Which of 10 crystals that contain cobalt has a volume per atom of 11.8 Å³, within 0.1 Å³? We answer this by calculating the volume per atom of one candidate after another with PBEsol in VASP 6.6.1. For each candidate, the mean atomic mass is available in advance, as listed below.

| candidate | mean atomic mass (u) |
|---|---|
| TiCoIr2 (P4mm) | 122.81 |
| MnCo3Ni3Pt (P-4m2) | 75.36 |
| Fe4Co3Pt (Im-3m) | 74.41 |
| MnCo6Pt (Fm-3m) | 75.45 |
| TiAlFeCo (F-43m) | 47.41 |
| CoPdSn2 (P-3m1) | 100.69 |
| NaLaCo4O8 (F-43m) | 37.54 |
| Fe7CoB4 (Cmm2) | 41.09 |
| CoNi3RuSi10 (Imm2) | 41.13 |
| Fe6Co2NiPt3 (Amm2) | 91.41 |

Earlier results for crystals that contain cobalt link a higher mean atomic mass to a larger volume per atom in most cases, and the candidates are chosen accordingly. The calculation begins with NaLaCo4O8 and yields 10.7 Å³. The value is too low. We therefore turn to TiAlFeCo, whose mean atomic mass is higher at 47.41 u, and obtain 11.8 Å³. This crystal is therefore the one sought, found after two runs.